**Matching a wanted formation energy within crystals that contain lanthanum**

Using MACE with MACE-MPA-0, we calculate the formation energy of 11 crystals that contain lanthanum one by one until one comes to -1.201 eV/atom, within 0.100 eV/atom.

For each candidate, the mean nearest-neighbour distance is known from earlier calculations and is shown below.

```
candidate	structure	mean nearest-neighbour distance (Å)
LaLuAl2O6	P4/mmm	2.010
La2AgIrSb2	R3m	2.799
LaLuMgO4	I4mm	2.050
LaGdTeO2	P3m1	2.498
La2Fe3Ru3Si4	P2/m	2.522
KLaHfPbO6	F-43m	2.241
LaGa2FePt	I-4m2	2.664
LaScAlBiO6	R3	2.047
LaNbS4	I-4m2	2.511
La2SnPbO6	P4/mmm	2.259
La10Sn6ICl	P-31m	3.265
```

Earlier results for crystals that contain lanthanum show that those with a larger mean nearest-neighbour distance mostly have a higher formation energy. This guides the choice of candidates.

We begin with La2SnPbO6, which gives -1.986 eV/atom. Since the value is below the target, we turn to La2Fe3Ru3Si4, with a larger mean nearest-neighbour distance of 2.522 Å. It returns -0.549 eV/atom. The straight line through the last two results reaches the target at a mean nearest-neighbour distance of about 2.403 Å. Next is LaGdTeO2, whose mean nearest-neighbour distance of 2.498 Å is nearest, and the result is -3.009 eV/atom. The result falls short of the target. We move to a larger mean nearest-neighbour distance and take LaNbS4 (2.511 Å), which yields -1.151 eV/atom. This crystal falls within the tolerance and is therefore the match. The search took four runs.